Looking among crystals that contain zinc for a set band gap

Aim: among 11 crystals that contain zinc, find one with a band gap of 0.744 eV, within 0.100 eV. Candidates are calculated one by one with PBEsol in GPAW 26.7.0.

Each candidate has a known mean nearest-neighbour distance from earlier calculations. They are as follows.

| candidate | mean nearest-neighbour distance (Å) |
|---|---|
| Zn2CdO3 (R3) | 1.998 |
| CaZn2P2 (P-3m1) | 2.506 |
| MgZnSe2 (Pmn2_1) | 2.472 |
| ZnSnN2 (P-6m2) | 2.093 |
| MgZnNi2 (Heusler) | 2.521 |
| Zn2PbSe3 (Immm) | 2.640 |
| Mg3ZnSi4O12 (C2) | 1.711 |
| TiZnO3 (R-3) | 1.904 |
| ZnAg2SiS4 (I-4) | 2.260 |
| MgZn2Pb3Te6 (P3m1) | 2.827 |
| MnZn2Au (P4/mmm) | 2.638 |

For crystals that contain zinc, earlier results link a larger mean nearest-neighbour distance with a smaller band gap in most cases. That trend steers the choice of candidate. The search starts with Mg3ZnSi4O12, whose band gap comes out at 4.075 eV. Above the target, so the search moves to a larger mean nearest-neighbour distance. MgZnNi2, with 2.521 Å, gives 0.000 eV. On a linear estimate the target needs a mean nearest-neighbour distance of about 2.373 Å. Among the remaining candidates, MgZnSe2 is closest at 2.472 Å. Its result is 1.825 eV. That is too high, so next comes a crystal with a larger mean nearest-neighbour distance: CaZn2P2, at 2.506 Å. It gives 0.729 eV. This is the crystal that was looked for, so the search ends here.